### Finding the biaxial strain in the (0001) plane that gives W4Se5S3 (P3m1) a set band gap

At which biaxial strain in the (0001) plane does the band gap of W4Se5S3 (P3m1) reach 0.82 eV, within 0.03 eV? r2SCAN+D3(BJ) calculations in VASP 6.6.1 answer this. The available settings are -2, -1, 0, +1 and +2 %, and no others.

We start at -2 % and obtain 1.06 eV.

Since the first run, at an extreme setting, came out too high, the search can only move in one direction. 0 % is next and yields 0.80 eV.

The result is close enough to 0.82 eV, and the search ends here.